Finding the share of Zn replaced by Mg that gives Zn2GeSnN4 (Pc) a target band gap

The task is to find the share of Zn replaced by Mg at which Zn2GeSnN4 (Pc) has a band gap of 0.708 eV, to within 0.050 eV. The band gap is calculated with PW91 in GPAW 26.7.0. The geometry of each crystal was taken from a previous relaxation with PBE. Runs are possible at 0, 25, 50, 75 and 100 % and at no other setting.

At 25 %, the first calculation gives 0.980 eV. This is too high, and a single run does not show which way to go, so a second run is made at 0 %. It gives 0.694 eV. That result is close enough to 0.708 eV, and the search stops after two runs. If we interpolate between the runs, exactly 0.708 eV corresponds to about 1.2 %.